Among 15 films with (101) faces that contain ruthenium, one with a density of states near the Fermi level of 0.92 states/eV per atom within 0.02 states/eV per atom is sought. The calculations use PBEsol in the unnamed code, one candidate at a time.

Listed here is mean nearest-neighbour distance for the candidates, as found in earlier calculations.

| candidate | crystal structure | film | mean nearest-neighbour distance (Å) |
|---|---|---|---|
| Al3CuRu2(101) | P4/mmm | 11.4 Å | 2.496 |
| Ti5Ru4W(101) | P4/mmm | 9.0 Å | 2.539 |
| Nb8Ru(101) | I4/mmm | 12.3 Å | 2.668 |
| NiRuSi4(101) | P4/mmm | 6.4 Å | 2.307 |
| Ti4AlRu5(101) | P4/mmm | 6.0 Å | 2.428 |
| Ti4NbRu5(101) | P4/m | 11.2 Å | 2.537 |
| Fe3Ni5Ru2(101) | – | 10 Å, Ru at the surface | 2.466 |
| Sc3AuRu2(101) | P4/mmm | 12.3 Å | 2.660 |
| TiAl9Co8Ru2(101) | – | 11 Å, Ti at the surface | 2.417 |
| Ta2Nb6Ru(101) | – | 9 Å, Ta at the surface | 2.648 |
| NiRuSi3Ge(101) | – | 13 Å, Ge at the surface | 2.314 |
| Al5Co4Ru(101) | P4/mmm | 11.2 Å | 2.429 |
| Al9Co8Ru2Ge(101) | – | 11 Å, Ge at the surface | 2.431 |
| AlNiRuSi3(101) | – | 13 Å, Al at the surface | 2.317 |
| Al9Co8CuRu2(101) | – | 11 Å, Cu at the surface | 2.428 |

Guiding the choice is a rule from earlier results for films with (101) faces that contain ruthenium: a larger mean nearest-neighbour distance mostly comes with a higher density of states near the Fermi level.

A first calculation on NiRuSi4(101) yields 0.41 states/eV per atom. Since the result is too low, Ti5Ru4W(101) is chosen next for its larger mean nearest-neighbour distance of 2.539 Å, and it gives 0.66 states/eV per atom. Too low. Next is Nb8Ru(101), whose mean nearest-neighbour distance of 2.668 Å is larger, with a result of 0.93 states/eV per atom. That matches 0.92 states/eV per atom closely enough, so the search stops after three runs.